We want to find the biaxial strain in the (001) plane at which NiRuGe2 (P2_1/m) has an in-plane stress of 3.09 GPa, within 0.60 GPa. The runs are done with LDA in VASP. Keep in mind that calculations are available only at -2.4, -1.2, +1.2 and +2.4 %, so the answer has to be one of these settings.

At -1.2 %, the first calculation yields -3.21 GPa. So far the result is too low. Recall that more stretching needs more tensile stress. Following that, we try +1.2 % next and obtain 2.99 GPa. This is within the tolerance, so the search stops here.